This search looks among 12 crystals that contain tin for one with an effective electron mass of 0.433 mₑ, within 0.010 mₑ. Candidates are calculated one by one with rev-vdW-DF2 in Quantum ESPRESSO. Earlier calculations give the minimum direct gap of each candidate. The table lists these values.

```
candidate         minimum direct gap (eV)
TaSn2SbO6 (Amm2)                     1.35
ZnSn3O4 (R3m)                        1.48
SnS2 (CdI2 type)                     1.50
PtSnS4 (P-3m1)                       1.29
HfSnSeS3 (P3m1)                      1.41
Sr3SnI8 (P3m1)                       2.06
Hf2SnS6 (C2/m)                       1.23
MgSn3O4 (P4mm)                       1.84
CdSn3O4 (Cm)                         0.98
SiSnC2 (P-6m2)                       0.70
SnPbCl4 (P2/m)                       2.49
PtSnS4 (C2/m)                        1.23
```

For crystals that contain tin, earlier results link the minimum direct gap and the effective electron mass. A larger minimum direct gap mostly means a larger effective electron mass. The choice of candidates follows this rule.

First, SnPbCl4 is calculated. The result is 0.535 mₑ. The value exceeds the target. Sr3SnI8, whose minimum direct gap is smaller at 2.06 eV, is calculated next. It gives 0.431 mₑ. The value fits the target within the tolerance. The search ends after two runs.